### Selection among crystals of space group I4/mmm by minimum direct gap

Objective: identify which of 10 crystals of space group I4/mmm has a minimum direct gap of 4.2 eV, within 0.1 eV. The minimum direct gap is calculated with PBE in CP2K, one candidate at a time. Structural relaxation was done separately, with r2SCAN, prior to these calculations.

The candidates and their known mean atomic mass values are as follows.

```
candidate   mean atomic mass (u)
ScAg3Cl4F2                    55
Cd4CCl4                       67
Zr2Pb3O7                      76
Li3ScCl4F2                    25
Na3ScCl4F2                    29
K3ScCl4F2                     34
Ca4CBr4                       55
Cd4CF4                        60
Ag4WO4                        75
SiO2                          20
```

Guide for crystals of space group I4/mmm: a higher mean atomic mass mostly means a smaller minimum direct gap, according to earlier results. First run: ScAg3Cl4F2, giving 2.8 eV. To raise the value, a crystal with a lower mean atomic mass is taken: K3ScCl4F2, at 34 u. Its result is 4.3 eV. This crystal meets the target of 4.2 eV within tolerance. The search ends after two runs.